## Matching a target Young's modulus within crystals that contain aluminium

The aim is to find, among 11 crystals that contain aluminium, a crystal whose Young's modulus is within 5.0 GPa of 175.0 GPa. Each candidate is calculated in turn with PET-OMat-S in UPET.

Previously calculated formation energies of the candidates are given in the table below.

| candidate | formation energy (eV/atom) |
|---|---|
| TiAl3Cu (P3m1) | −0.1389 |
| Al5AsP3N (Imm2) | −0.5971 |
| AlCuAgPt (Pmmm) | −0.3656 |
| AlGa10InSb8As4 (P1) | −0.1813 |
| ScAl8Co4 (I4/mmm) | −0.5105 |
| AlGa2SbAs2 (Imm2) | −0.2690 |
| Nb6AlPt (P-4m2) | −0.3109 |
| Ti2Al5Co (P4/mmm) | −0.4205 |
| Al4InN5 (Immm) | −0.8402 |
| Nb3Al (Pm-3n) | −0.1781 |
| Al4In2BiAs4P (P3m1) | −0.2841 |

For crystals that contain aluminium, earlier results indicate that the Young's modulus is mostly lower where the formation energy is higher. This guides the choice. For the first candidate, TiAl3Cu, the Young's modulus is 118.4 GPa. A lower formation energy should raise the result, so Al4In2BiAs4P (−0.2841 eV/atom) is calculated next, giving 69.5 GPa. The result for Al4In2BiAs4P runs against the rule of thumb and lies further from the target, so more than the formation energy matters. We continue. Since the result is too low, we turn to a lower formation energy and take ScAl8Co4 (−0.5105 eV/atom). It gives 192.5 GPa. The straight line through the last two results reaches the target near a formation energy of −0.4783 eV/atom. The nearest candidate left is Ti2Al5Co (−0.4205 eV/atom), with 178.1 GPa. This result is within tolerance of the target, so this is the crystal sought.